Finding the strain along [001] under uniaxial stress that gives Zr2Hf4NbN7 (C2/m) the wanted density

This memo describes a search for the strain along [001] under uniaxial stress at which Zr2Hf4NbN7 (C2/m) has a density of 10.902 g/cm³, within 0.009 g/cm³. Each run is a calculation with PBE in VASP. The available settings are limited to -1.5, 0, +1.5 and +3 %, and no runs are possible between or beyond them.

The search begins at 0 %. The result is 11.029 g/cm³. With the result too high, the choice of the next setting follows from the fact that stretching a crystal usually lowers its density. Running +3 % gives 10.903 g/cm³. This is within the tolerance, so the search ends here after two runs.